## The strain along [110] under uniaxial stress at which ZrO2 (P4_2/nmc) reaches the wanted mean nearest-neighbour distance

The aim was a mean nearest-neighbour distance of 2.0831 Å for ZrO2 (P4_2/nmc), within 0.0004 Å, by adjusting the strain along [110] under uniaxial stress. All runs were PBEsol calculations in VASP. I should mention that I'm limited to 0, +1, +2 and +3 %, and runs at any other setting aren't possible.

Starting at +1 %, I obtained 2.0801 Å. Because stretching a crystal usually moves its atoms apart, a value that is too low tells you which side of the range to search. I therefore went to +3 % and got 2.0856 Å. A linear estimate from the last two points puts the target at roughly +2.1 %, so the next run was at +2 %, the closest available setting, giving 2.0830 Å. That falls within the tolerance, so no further runs were needed.

I've listed every run below in the order it was carried out.

| strain (%) | mean nearest-neighbour distance (Å) |
|---|---|
| 1 | 2.0801 |
| 3 | 2.0856 |
| 2 | 2.0830 |